My target is a transverse strain of -0.47 % for TiN (rock salt), with a tolerance of 0.05 %. I vary the strain along [111] under uniaxial stress and calculate each setting with PBEsol in VASP 6.6.1. I can only run calculations at the following settings: -2, -1, +1 and +2 %.

I started at -2 %, which gives 0.53 %.

The value so far was too high. Since a crystal that is stretched in one direction usually shrinks across it, I moved to +1 %, on the side this points to, and obtained -0.26 %.

From a straight line through the two most recent points, the target should be near +1.8 %. Running at +2 %, the closest available setting, gives -0.50 %.

This result lies within the tolerance, and I ended the search at this point.

I have collected every run mentioned above in the following table, in the order in which I made them.

| strain (%) | transverse strain (%) |
|---|---|
| -2 | 0.53 |
| 1 | -0.26 |
| 2 | -0.50 |